Using PET-OMat-S in UPET, I looked for the share of In replaced by Zn that brings the lattice parameter a of In4Sb3P (P-43m) to 6.333 Å, to within 0.007 Å. I should say that runs are possible at 0, 6.25, 12.5 and 25 % and at nothing in between.

The first setting tried was 6.25 %, and it gave 6.433 Å. That is too high, and from one run alone it isn't clear which way to go, so the second run was at 12.5 %. It gave 6.400 Å. A linear estimate from the last two runs gives about 25.2 %. The next run was therefore at 25 %, the nearest available setting, with a result of 6.331 Å. This result is close enough to 6.333 Å, so no further runs are needed. The search took three runs in total.